Which biaxial strain in the (100) plane gives TaNbAl2O8 (Cm) the wanted volume per atom

At what biaxial strain in the (100) plane does the volume per atom of TaNbAl2O8 (Cm) come to 11.387 Å³ within 0.020 Å³? I determined this with r2SCAN calculations in VASP. The available runs cover -3, -2, -1 and 0 % and nothing in between.

The first run, at -2 %, gives 11.505 Å³. With the value too high, I used what is known from physics: stretching a crystal usually gives it more volume. That pointed me to -3 %, and the run gave 11.383 Å³. That is within the tolerance, so I ended the search here after two runs. Between the runs, the interpolated setting for exactly 11.387 Å³ is about -2.97 %.